Among 12 crystals that contain potassium, a crystal is sought with a formation energy of -1.66 eV/atom, within a tolerance of 0.07 eV/atom. The formation energy of each candidate is calculated in turn with r2SCAN, using VASP. The candidates, together with their mean nearest-neighbour distances from earlier calculations, are listed below.

\begin{tabular}{lrr}
\hline
candidate & structure & mean nearest-neighbour distance (Å) \\
\hline
RbKH2 & P4/mmm & 2.9214 \\
CsKAgSbCl6 & F-43m & 2.8685 \\
RbKLiInCl6 & F-43m & 2.7294 \\
K5AgTe3 & P-62m & 3.1571 \\
K2MgC2O6 & R-3m & 1.6267 \\
KScPb2O6 & Amm2 & 2.1692 \\
KGeSb & P6\_3mc & 2.9713 \\
K2PtI6 & Fm-3m & 2.9773 \\
KLiHgTe2 & I-4m2 & 3.0587 \\
KNaNbBiO6 & F-43m & 2.1630 \\
KBaV2O6 & Fm-3m & 2.0903 \\
KNa2BN2 & I4/mmm & 1.9776 \\
\hline
\end{tabular}

For crystals that contain potassium, earlier results suggest that a larger mean nearest-neighbour distance usually accompanies a higher formation energy, and the candidates are chosen with this in mind.

KNaNbBiO6 is calculated first and gives -2.00 eV/atom. Since the value falls short of the target, the next candidate should have a larger mean nearest-neighbour distance. The choice falls on KScPb2O6 (2.1692 Å), which gives -1.63 eV/atom. This crystal is therefore the one sought, and the search ends.